The aim is the thickness of a film with (001) faces at which the band gap of LiScO2 (P4_12_12) comes to 3.474 eV, within 0.007 eV. The runs use PBEsol in VASP. Only the settings 4.9, 6.6, 8.2 and 9.9 Å can be computed.

A first calculation at 4.9 Å returns 3.265 eV.

The opening run, at an extreme setting, gave too low a value. That leaves settings on a single side. Next is 6.6 Å, with a result of 3.412 eV.

That moved toward the target but fell short, so the search continues to 9.9 Å, which gives 3.473 eV.

Result: 9.9 Å, giving 3.473 eV, which meets the target after three runs.